Among 12 crystals of four elements, which has a band gap of 2.117 eV, within 0.100 eV? We calculate the band gap for one candidate after another with HSE06 in VASP. Structural relaxation was carried out separately, with PBEsol, prior to these calculations.

For all candidates, the mean atomic mass is available beforehand:

```
candidate     structure  mean atomic mass (u)
RbHf2GaO6        P4/mmm                  60.8
Sn2Pb4Sb2O13       Imm2                  72.3
TiPbSeO2           P4mm                  73.2
ZnCr4CuSe8        F-43m                  69.2
Sc2BiIO4         P4/mmm                  61.2
CsTiTlH6           P3m1                  43.5
TaCu3SeS3           R3m                  68.3
Al4Sb2AsP         P-42m                  57.2
CuAg2AsSe4         Aem2                  83.8
Sc2GeTe2Se2          C2                  82.2
AlInSbAs            R3m                  84.6
ZnCdSeS            Pmm2                  72.2
```

The choice is guided by a trend seen in earlier results for crystals of four elements: a higher mean atomic mass mostly comes with a smaller band gap.

We begin with TiPbSeO2 and obtain 1.500 eV.

This is too low, so a crystal with a lower mean atomic mass is tried next: TaCu3SeS3, whose mean atomic mass is 68.3 u. It gives 2.809 eV.

The line through the two most recent results reaches the target near a mean atomic mass of 70.9 u. We take ZnCdSeS (72.2 u) and obtain 2.101 eV.

Since this agrees with the target 2.117 eV, the crystal sought has been found.